This entry searches 14 crystals of four elements for one with a formation energy of -1.92 eV/atom, within 0.10 eV/atom. Each candidate is calculated in turn with r2SCAN in VASP. From earlier calculations, the candidates have the following values of mean nearest-neighbour distance.

| candidate | mean nearest-neighbour distance (Å) |
|---|---|
| Ta2Nb2VC5 (R3m) | 2.19 |
| CuAu3Sn2Sb2 (P2/m) | 2.75 |
| GaIn2SbAs2 (Cm) | 2.57 |
| TiNb2WC4 (P3m1) | 2.07 |
| Mg3Cd3SeS5 (P3m1) | 2.50 |
| Zr3Hf3N4O6 (Cm) | 2.08 |
| MgZn2CdO4 (P1) | 1.97 |
| In2CuAuSn4 (P-3m1) | 2.80 |
| SiSnPbC (Pm) | 2.37 |
| CaMg2PN (P4/mmm) | 2.32 |
| LaZrNO2 (I2_12_12_1) | 2.19 |
| Mn4AlInB4 (Cmmm) | 2.06 |
| Mg3Zn2CdO6 (Cm) | 1.98 |
| NaLaRu2O6 (P4/mmm) | 2.10 |

In earlier results for crystals of four elements, the ones with a larger mean nearest-neighbour distance mostly had a higher formation energy as well. This serves as a guide for the search.

1. The search starts with Mg3Cd3SeS5, which gives -1.20 eV/atom.
2. That is too high, so the next candidate has a smaller mean nearest-neighbour distance: CaMg2PN, with 2.32 Å. It gives -0.98 eV/atom.
3. Against the rule of thumb, CaMg2PN ends up further from the target. Clearly the mean nearest-neighbour distance is not the only thing that matters here, so the search continues. Since the result is above the target, a crystal with a smaller mean nearest-neighbour distance comes next. NaLaRu2O6, at 2.10 Å, gives -1.95 eV/atom.

That is close enough to -1.92 eV/atom, which makes this the crystal the search was after.